The question here is at which strain along [100] under uniaxial stress the density of Sr2MgMoO6 (I4/m) reaches 5.379 g/cm³, to within 0.007 g/cm³. We answer it with PBEsol calculations in the unnamed plane-wave code. The set of possible runs is fixed: -2.4, -1.2, 0, +1.2 and +2.4 %.

Starting at 0 %, the result is 5.345 g/cm³. So far the result is too low, and we know that stretching a crystal usually lowers its density. That points to -2.4 % as the next setting. It gives 5.410 g/cm³. A straight line through the last two runs reaches the target at about -1.3 %. The nearest available setting is -1.2 %, which gives 5.377 g/cm³. The result lies within the tolerance, which ends the search after three runs.